At which share of Cl replaced by Br does LiH2ClO (Cmcm) reach a lattice parameter b of 7.7099 Å, within 0.0100 Å? This is answered with PBEsol calculations in VASP. Only the settings 0, 25, 50, 75 and 100 % are available for calculation.

At 0 %, the first run yields 7.5517 Å. A value that is too low at the end of the range leaves only one direction open. This was the case for the first run. The next run used 50 %. The calculation gave 7.7165 Å. The deviation from 7.7099 Å is within the tolerance. In total, the search took two runs.